Calculations with PET-MAD-S 1.6 in UPET are made for one candidate at a time, to find which of 13 crystals that contain zinc has a transverse speed of sound of 2.517 km/s within 0.030 km/s.

The candidates are listed below together with their mean nearest-neighbour distance, taken from earlier calculations.

| candidate | structure | mean nearest-neighbour distance (Å) |
|---|---|---|
| ZnCd3SeS3 | Pm | 2.45 |
| Mg3Zn3Se2S4 | P3m1 | 2.40 |
| ZnCdSn6Te8 | I4/mmm | 3.05 |
| MgZnCd2Te4 | P-4m2 | 2.76 |
| ZnCu6 | R-3m | 2.53 |
| Zn3CdSeS3 | Pm | 2.37 |
| ZnHg2Te3 | Imm2 | 2.71 |
| Zn3Cd2SeS4 | Cm | 2.39 |
| LiZn5 | P-62m | 2.66 |
| Y2ScZn8In | Pmm2 | 2.68 |
| Hf2Zn | I4/mmm | 2.88 |
| Zn3Be2Te3SeS | Pm | 2.37 |
| Zn2Cd2TeSe2S | P3m1 | 2.51 |

Earlier results for crystals that contain zinc show that a larger mean nearest-neighbour distance mostly goes with a lower transverse speed of sound. This is used to guide the choice. As the first candidate, ZnCdSn6Te8 is calculated, and its transverse speed of sound comes out as 1.814 km/s. The result falls short of the target, and a candidate with a smaller mean nearest-neighbour distance is therefore chosen, namely LiZn5 (2.66 Å). It yields 2.508 km/s. This crystal matches the target of 2.517 km/s, and the search is stopped.